# Finding the pressure that gives KClO4 (F-43m) a chosen volume per atom

In this search, the setting that changes is the pressure, and the goal is a volume per atom of 16.178 Å³ for KClO4 (F-43m), within 0.200 Å³. All runs use PBE in GPAW. It helps to keep in mind that the calculations cover just 0, 1.5, 3 and 4.5 GPa, and nothing beyond these settings.

A first calculation at 0 GPa yields 18.647 Å³. The value so far is too high. Since pressure lowers the volume per atom, the next setting to try is 3 GPa, on the side this points to. It gives 16.271 Å³. That result lies within the tolerance, and the search ends here, after two runs.